Setting the Fermi velocity of Sn (I4_1/amd) by shear strain between [110] and [001]

The goal is the shear strain between [110] and [001] at which Sn (I4_1/amd) has a Fermi velocity of 13.117 ×10⁵ m/s, to within 0.020 ×10⁵ m/s. Each run uses r2SCAN in VASP. Calculations can be done for 0, +2.25, +4.5 and +6.75 % and for no other setting.

Start at 0 %. This gives 13.247 ×10⁵ m/s.

The result is too high, and the first run sat at the edge of the range. So only one direction is left. Running +4.5 % gives 13.116 ×10⁵ m/s.

The target is 13.117 ×10⁵ m/s, and this result lies within the tolerance. We stop here.